Target: a change in volume per atom of -7.011 % for AlBP2 (P-4m2), within 0.400 %. The pressure is varied in PBEsol runs with GPAW 26.7.0. Calculations can be done at 5, 10, 15 and 20 GPa and at no other settings.

At 20 GPa, the first run gives -12.563 %. The opening run took the outermost setting and fell short of the target. This leaves a single direction open. Moving to 15 GPa gives -10.063 %. From the last two runs, a straight line points to about 8.9 GPa. Running at the nearest setting, 10 GPa, gives -7.230 %. This meets the target of -7.011 % within tolerance, and no further runs are needed.